We want the biaxial strain in the (001) plane at which TiCoSb (half-Heusler) has a mean nearest-neighbour distance of 2.5352 Å, to within 0.0010 Å. The runs use r2SCAN in VASP. The available settings are 0, +0.8, +1.6 and +2.4 %. There are no runs at any other setting.

We start at +0.8 %. That gives 2.5452 Å. The value so far is too high. Since stretching a crystal usually moves its atoms apart, the next setting to try is 0 %, on the side that this points to. It gives 2.5356 Å. That is close enough to 2.5352 Å, within the tolerance, so the search ends after two runs.